**Finding the biaxial strain in the (001) plane that gives CaPb3 (Cu3Au type) the wanted mean nearest-neighbour distance**

The mean nearest-neighbour distance of CaPb3 (Cu3Au type) depends on the biaxial strain in the (001) plane. Target: 3.42 Å, tolerance 0.01 Å. Each run is a PBEsol calculation in CP2K. The run grid is fixed at -3, -2, -1 and 0 %. Points between these settings cannot be run.

First run, at 0 %: 3.49 Å. Current result: too high. From physics, stretching a crystal usually moves its atoms apart. So the search moves to -1 %. Result: 3.46 Å. By a straight line through the last two results, the target lies at about -2.3 %. Closest setting: -2 %. It gives 3.42 Å. That meets the target of 3.42 Å within the tolerance. No further runs are needed.